## Biaxial strain in its plane needed for a given work function in TaWS4 (single layer)

This search varies the biaxial strain in its plane for TaWS4 (single layer). The target is a work function of 5.86 eV, give or take 0.01 eV. The calculations use PBEsol in VASP 6.6.1. The geometries used here were relaxed with PBE first. Runs are possible only at -3, -1.5, 0, +1.5 and +3 %.

First run: at 0 %, the value is 5.88 eV. Too high so far. To find the direction, we try +3 %. The result is 5.97 eV. The last change made things worse. We switch to the other side and try -3 %. There the value is 5.82 eV. A linear estimate from the last two runs points to about -1.4 %. We run at -1.5 %, the closest setting available. The result is 5.83 eV. Between -1.5 % and 0 % the result passes the target of 5.86 eV. Still, neither setting comes within the tolerance. We report 0 %, with 5.88 eV, as the closest. The target would be reached at about -0.6 % on a straight line between them.